The question is which of 17 crystals that contain cadmium reaches a band gap of 0.48 eV to within 0.06 eV. Candidates are calculated one after another with PBE+D4 in VASP 6.6.1. Geometries were taken from a prior relaxation with PBEsol.

Already available for all candidates is the mean atomic mass, tabulated below.

```
candidate     structure  mean atomic mass (u)
Ga2Cd2BiSbS8         C2                 67.96
MgCd4Te2Se3         R3m                 96.61
Cd4TeSe2S            Pm                 95.91
MgZn3Cd2O6           Cm                 45.10
K2ZnCdBi2         P-6m2                112.32
MgZnCd2O4            Pm                 47.31
GaCdBiS4            I-4                 74.19
MgZnCd2Hg2O6         Cm                 67.64
ZnCd5BiAsP2        Amm2                 97.33
MgCd3Te4           Cmmm                108.99
Cd4SiS6              Cc                 60.92
MgCd3S4            Cmmm                 61.22
Zn3CdSO3             Pm                 48.58
MgCd3Se4           Cmmm                 84.68
MgCdSeS             R3m                 61.94
CdSe           wurtzite                 95.69
Ga4CdAu          Pmn2_1                 98.05
```

Within crystals that contain cadmium, the mean atomic mass and the band gap have so far tended to move in opposite directions, those with a higher mean atomic mass mostly having a smaller band gap. This informs the selection.

1. Candidate 1: MgZnCd2Hg2O6. Result: 0.00 eV.
2. Since the value lies below the target, Zn3CdSO3 is chosen for its lower mean atomic mass of 48.58 u. Its result is 0.32 eV.
3. Too low. Moving to a lower mean atomic mass, the search takes MgZn3Cd2O6, whose mean atomic mass is 45.10 u, and obtains 0.52 eV.

This crystal meets the target of 0.48 eV, which concludes the search after three runs.